I want the biaxial strain in the (100) plane that brings the volume per atom of Ta3V2CrC6 (C2/m) to 10.089 Å³, within 0.020 Å³, and I find it through PBEsol calculations in VASP. The workflow only runs at a fixed set of settings, so I can choose among 0, +0.8, +1.6 and +2.4 % and no other values.

The first run, at 0 %, gives 9.855 Å³. At this point the result was too low. It is known that stretching a crystal usually gives it more volume, so the next run used +1.6 % and gave 10.081 Å³. This result is close enough to the target of 10.089 Å³, and I end the search after two runs.